Calculations with r2SCAN in the unnamed code were used to find the pressure at which the change in volume per atom of BiFeO3 (R3c) is -7.00 %, within 0.20 %. There are no runs outside 2.5, 5, 7.5 and 10 GPa, so intermediate settings cannot be checked.

At 2.5 GPa the result is -2.18 %. Result of the first run is too high, and it was taken at the outermost setting. The search therefore continues on the only side left, with 7.5 GPa, giving -5.65 %. A straight line through the last two runs hits the target at about 9.4 GPa. The nearest available setting is 10 GPa, which gives -7.12 %. That is close enough to -7.00 % to be within the tolerance, so no further runs are needed.

The full list of runs, in order of execution:

| pressure (GPa) | change in volume (%) |
|---|---|
| 2.5 | -2.18 |
| 7.5 | -5.65 |
| 10 | -7.12 |